This section finds the pressure giving CdGeBr2O2 (Pmm2) a lattice parameter b of 3.667 Å, within 0.003 Å, using PBE+D3(BJ) calculations in Quantum ESPRESSO 7.5. The data set contains runs at 0, 1.5, 3 and 6 GPa and at no other settings.

The search starts at 0 GPa, which gives 3.684 Å. Value so far: too high. Physically, pressure usually shortens the lattice parameters. The search therefore moves to 3 GPa, with the result 3.648 Å. A straight line through the last two runs reaches the target at about 1.4 GPa. The nearest available setting is 1.5 GPa, which gives 3.665 Å. The result matches 3.667 Å within the tolerance. The search ends after three runs.